At which biaxial strain in the (100) plane does the in-plane stress of Sc2Se3 (Pnma) reach 1.21 GPa, within 0.20 GPa? We answer this with PBE calculations in VASP. Calculations can be done at -2, -1, +1 and +2 % only, which sets the resolution of the answer.

The search begins at -2 %, which gives -2.72 GPa. The value so far is too low. Since more stretching needs more tensile stress, the next run moves to -1 %. It gives -1.30 GPa. From the last two runs, a linear estimate gives +0.8 %. At +1 %, the closest available setting, the result is 1.18 GPa. With this, the target is met and the search is complete.